## Screening crystals that contain germanium for a given band gap

Question: which of 9 crystals that contain germanium reaches a band gap of 1.315 eV, within 0.060 eV? I compute candidates one by one using G0W0@PBE in ABINIT. I used structures that had already been relaxed with PBE.

Known values of the mean atomic mass for the candidates:

```
candidate           mean atomic mass (u)
HfGeO4 (P-4m2)                     52.52
GePbI4 (C2/m)                     131.24
ZrGeO4 (Cmmm)                      37.98
GeO2 (rutile)                      34.88
GeSnO3 (Amm2)                      47.87
GeSnO4 (P-4m2)                     42.56
Ti2Pt2SiGe (P-4m2)                 97.77
SiGeO4 (Cmmm)                      27.45
CsGeI3 (R3m)                      117.25
```

Within crystals that contain germanium, earlier results link a higher mean atomic mass to a smaller band gap in most cases. I let this steer the search. First, GeSnO3: 2.273 eV. That is too high, so I turn to a crystal with a higher mean atomic mass: Ti2Pt2SiGe, at 97.77 u. It gives 1.258 eV. It matches the target of 1.315 eV, and I stop after two runs.